Which of these 10 crystals of four elements comes to a formation energy of -1.258 eV/atom, within 0.090 eV/atom? Each is calculated in turn with MACE-MPA-0 using MACE 0.3.16. For each candidate, the mean nearest-neighbour distance is already known from previous calculations:

| candidate | structure | mean nearest-neighbour distance (Å) |
|---|---|---|
| La2AlRuO6 | P4/mmm | 2.0696 |
| Zr2TaNbN4 | P-6m2 | 2.2325 |
| KGaSeO | Pmm2 | 2.2414 |
| HfSiSn2O8 | Pm | 1.9544 |
| YCd4SbO4 | P4/mmm | 2.3720 |
| Li2NbBiO6 | R3 | 2.0161 |
| Ge2Pb2Te3Se | Pmmm | 3.0812 |
| Ge2BiSb3S8 | C222 | 2.7073 |
| Zn2Al3GaO8 | R-3m | 1.9475 |
| GdY2SbC | P4/mmm | 2.6520 |

Previous work on crystals of four elements shows that their mean nearest-neighbour distances and formation energies mostly increase together, which guides the selection.

We begin with Zr2TaNbN4. Its formation energy comes out as -1.411 eV/atom.

Since the value falls short of the target, KGaSeO follows, with a larger mean nearest-neighbour distance of 2.2414 Å. It yields -1.259 eV/atom.

The search stops here, since this crystal meets the requirement. It took two runs.